## Finding the biaxial strain in the (0001) plane that gives B6PN5 (R3) the wanted minimum direct gap

Using GPAW with HSE06@PBE, I searched for the biaxial strain in the (0001) plane at which the minimum direct gap of B6PN5 (R3) comes to 4.97 eV, within 0.03 eV. All structures come from an earlier relaxation with PBEsol. The settings we could run are -3.6, -2.4, -1.2 and 0 %. Nothing in between was computed.

Run 1 at 0 % comes out at 5.16 eV.

First run: an extreme setting, and the value is too high. There is nothing further out in that direction, so the search moves the other way. -2.4 % gives 4.79 eV.

A straight line through the last two runs reaches the target at about -1.2 %. The nearest available setting is -1.2 %, which gives 4.98 eV.

This one is inside the tolerance, and the search ends with three runs.